## Identification of a crystal with a specified minimum optical phonon frequency among crystals of space group Pmm2

Among 11 crystals of space group Pmm2, a crystal with a minimum optical phonon frequency of 199.25 cm⁻¹ ± 2.00 cm⁻¹ is sought. Candidates are calculated one after another using UPET at the PET-OMat-S level. Values of bulk modulus from earlier calculations are given for all candidates in the following table.

\begin{tabular}{lr}
\hline
candidate & bulk modulus (GPa) \\
\hline
TaCo2Ni & 188 \\
Fe2Ni3PdPt2 & 114 \\
NiCu2Ag & 136 \\
Zn3Ag3Ge2 & 74 \\
Ti3NbSi4 & 141 \\
MnFe2Ni6Pd3 & 164 \\
In6AsP5 & 56 \\
TaMoCN & 344 \\
Sc5In3N8 & 180 \\
FeAg3 & 97 \\
Fe3Ni4Pd2Pt3 & 80 \\
\hline
\end{tabular}

In earlier results for crystals of space group Pmm2, the bulk modulus and the minimum optical phonon frequency mostly rise together: a higher bulk modulus goes with a higher minimum optical phonon frequency. This trend is used in selecting the next candidate.

1. The search begins with Ti3NbSi4, giving 102.70 cm⁻¹.
2. Being below the target, the result points to a higher bulk modulus. For TaCo2Ni (bulk modulus 188 GPa), the calculation gave 105.36 cm⁻¹.
3. To bring the value up, the next pick had a higher bulk modulus. It was TaMoCN, whose bulk modulus was 344 GPa, and the result was 199.58 cm⁻¹.

A suitable crystal has been found in TaMoCN, with 199.58 cm⁻¹, after three runs in total.